We seek the biaxial strain in the (001) plane at which Ni2Pd2SiGe3 (Pm) has a mean nearest-neighbour distance of 2.4161 Å (tolerance 0.0010 Å). The mean nearest-neighbour distance is calculated with PET-OMat-S, using UPET 0.3.1. The runs are restricted to -3, -1.5, 0, +1.5 and +3 %, and no other settings are available.

Starting at -3 %, the calculation gives 2.4056 Å. The current result is too low. Given that stretching a crystal usually moves its atoms apart, 0 % is the sensible next choice, and it yields 2.4168 Å. This falls within the tolerance, which ends the search.